**Finding a crystal with a chosen density of states near the Fermi level among crystals that contain indium**

Among 12 crystals that contain indium, the aim is to find one whose density of states near the Fermi level is 0.541 states/eV per atom, within 0.010 states/eV per atom. Each candidate is calculated in turn with PBEsol using GPAW. For each candidate, the mean nearest-neighbour distance is already known from earlier calculations:

| candidate | structure | mean nearest-neighbour distance (Å) |
|---|---|---|
| In3Cu3Ag4 | Amm2 | 2.75 |
| LuIn2Pt | P4/mmm | 2.99 |
| In3Au2Pd | P3m1 | 2.74 |
| InCuAu2 | P3m1 | 2.72 |
| Na2AlInCl6 | P4/mmm | 2.68 |
| InSn | NiAs type | 3.05 |
| In3Au2Bi | R3m | 2.83 |
| InSn | CsCl type | 3.23 |
| Lu3InP | Pm-3m | 2.72 |
| In4Cu3Au | P2/m | 2.60 |
| In3Ni2Pd | Cmmm | 2.64 |
| GaInSbP | R3m | 2.49 |

For crystals that contain indium, earlier results suggest that the density of states near the Fermi level is mostly higher where the mean nearest-neighbour distance is larger. The choice of candidates follows this trend.

1. Starting with Lu3InP, the density of states near the Fermi level comes out at 0.363 states/eV per atom.
2. The value falls short of the target. Next is LuIn2Pt, which has a larger mean nearest-neighbour distance (2.99 Å), and it gives 0.536 states/eV per atom.

At 0.536 states/eV per atom, LuIn2Pt meets the target, and the search is complete after two runs.